How the biaxial strain in the plane normal to [001] controls the pressure of Hf (hcp)

Here the task is to find which biaxial strain in the plane normal to [001] gives Hf (hcp) a pressure of 1.0 GPa, within 0.1 GPa, and r2SCAN calculations in the unnamed code do the work. Now, runs can be done at -4.54, -3.36, -0.65, -0.48, +0.7 and +3.34 %, but not at any other setting.

We start at +3.34 %, which gives −4.4 GPa.

What we have so far is too low. Physics helps here: stretching a crystal lowers the pressure in it. Following that, the next setting is −0.65 %, and it gives 1.0 GPa. That is close enough, and with two runs made the search is finished.